**The volume per atom across crystals that contain boron and the search for a desired value**

Among 13 crystals that contain boron, we seek one whose volume per atom is 10.22 Å³ within 0.30 Å³, calculating candidates one by one with PBE in VASP 6.6.1.

For each candidate, the mean atomic mass is available beforehand, as shown below.

| candidate | structure | mean atomic mass (u) |
|---|---|---|
| BTe | rock salt | 69.20 |
| BP | rock salt | 20.89 |
| In3B2H3 | I4/mmm | 46.14 |
| B3As2N | I-4m2 | 32.71 |
| MnB5 | F-43m | 18.16 |
| B3F2 | P-3m1 | 14.09 |
| B2Se | P6_3/mmc | 33.53 |
| B4As3N | I-42m | 35.25 |
| AgB | P6/mmm | 59.34 |
| Al4B3Sb | P-6m2 | 32.76 |
| Nb2SnB2O | P4/mmm | 57.02 |
| SrB2 | cubic Laves | 36.41 |
| B3As4 | I-43d | 47.45 |

For crystals that contain boron, previous results indicate that the volume per atom tends to be larger when the mean atomic mass is higher. This tendency informs which candidate is tried.

For B4As3N, the first crystal calculated, the volume per atom is 11.55 Å³.

To lower the result, a candidate with a lower mean atomic mass is needed, and B3As2N (32.71 u) is calculated next, giving 11.10 Å³.

Being too high, the result points towards a lower mean atomic mass. The choice falls on BP (20.89 u), which gives 10.06 Å³.

As the value lies within the tolerance of the target, this crystal is the one sought, found after three runs.